# Target band gap for Sr3HfTi2O9 (P4/mmm), varying the pressure

Goal: find the pressure at which the band gap of Sr3HfTi2O9 (P4/mmm) reaches 3.256 eV, within 0.006 eV. Calculations with HSEsol in VASP answer this. Structures were relaxed beforehand with PBEsol. Calculations are available at 0, 2.5, 5 and 7.5 GPa and at no other settings.

At 0 GPa the result is 3.211 eV. 5 GPa comes next, because the first run, made at an extreme setting, gave too low a value and left settings on one side only. Result: 3.295 eV.

A linear estimate from the last two runs points to about 2.7 GPa. The closest available setting, 2.5 GPa, gives 3.255 eV. This is within the tolerance, so the search ends.